At what biaxial strain in the (10-10) plane does the volume per atom of NbN (WC type) come to 9.964 Å³, within 0.030 Å³? To find out, calculations were run with LDA in Quantum ESPRESSO. Calculations are available only at the settings -3.6, -2.4, -1.2 and 0 %.

The first run, at 0 %, gives 10.474 Å³.

It is established that stretching a crystal usually gives it more volume. Since the value so far is too high, the search moved to −1.2 %, where the calculation gave 10.302 Å³.

The last two results, joined by a straight line, point to about −3.6 %. Since the nearest available setting is −3.6 %, the next run is made there. It gives 9.960 Å³.

That result is within the tolerance, and the search is complete after three runs.